A wanted volume per atom among crystals of three elements

We calculate the volume per atom of 10 crystals of three elements one after another, with PBEsol in the unnamed plane-wave code, until one lands within 0.500 Å³ of 19.424 Å³. The table gives the known mean atomic mass of each candidate.

```
candidate                   mean atomic mass (u)
Ta2Si3Ge (P4mm)                             86.5
KCuO (I4/mmm)                               39.5
CsPbCl3 (cubic perovskite)                  89.3
Hg3SeS2 (P-3m1)                            124.1
Mn2SiGe (P2_1)                              52.6
MoSnO5 (Pmc2_1)                             42.1
Ga3AlAs4 (P3m1)                             67.0
HfGe5N8 (R-3m)                              46.7
TaCu3Te4 (P-43m)                           110.2
Ge2SnN4 (I-42d)                             45.7
```

Earlier results on crystals of three elements guide the selection. Where the mean atomic mass is higher, the volume per atom is mostly larger as well.

The first candidate is CsPbCl3, with a volume per atom of 35.462 Å³.

That is too high, so the next candidate has a lower mean atomic mass: KCuO, at 39.5 u. It gives 19.262 Å³.

This crystal meets the target of 19.424 Å³. The search ends after two runs.